The volume per atom of LaIr2Si2 (P4/nmm) depends on the strain along [001] under uniaxial stress. Runs with PBE in VASP 6.6.1 are used to find where it comes to 17.803 Å³, within 0.010 Å³. Runs can only be done at -1, 0, +1 and +2 %. Nothing in between is available.

At +1 %, the first calculation yields 17.874 Å³.

The value so far is too high. Since stretching a crystal usually gives it more volume, the next run moves to 0 %, which gives 17.809 Å³.

The target of 17.803 Å³ is met within the tolerance, and the search finishes after two runs.